Density of CdSnPbTe3 (Cm) as a function of strain along [100] under uniaxial stress

Task: find the strain along [100] under uniaxial stress at which the density of CdSnPbTe3 (Cm) reaches 7.40 g/cm³, within 0.01 g/cm³. Calculations with PBEsol in VASP 6.6.1. Runs are available only at 0, +1.5, +3 and +4.5 %.

Initial setting +3 %, result 7.32 g/cm³. The result is too low, and stretching a crystal usually lowers its density. That points to +1.5 %, which was run next and gives 7.39 g/cm³. The result is close enough to 7.40 g/cm³. Search ends.